At which thickness of a film with (11-20) faces does the ionisation energy of ZnSiN2 (P3m1) come to 5.248 eV, within 0.020 eV? I settle this with PBEsol calculations in GPAW 26.7.0. I can run the calculations only at the following settings: 4.6, 6.1, 7.6 and 9.1 Å.

I begin with a run at 4.6 Å and obtain 5.616 eV. The first run, at the extreme end of the available settings, gave a result that was too high, so only the settings on one side of it remain. I continue with 6.1 Å, which gives 5.431 eV. The direction was right, but the step too short. At 7.6 Å, further on, the result is 5.240 eV. With this the target is met, and I close the search after three runs.

The table below lists all runs described above, in the order in which I made them.

| thickness (Å) | ionisation energy (eV) |
|---|---|
| 4.6 | 5.616 |
| 6.1 | 5.431 |
| 7.6 | 5.240 |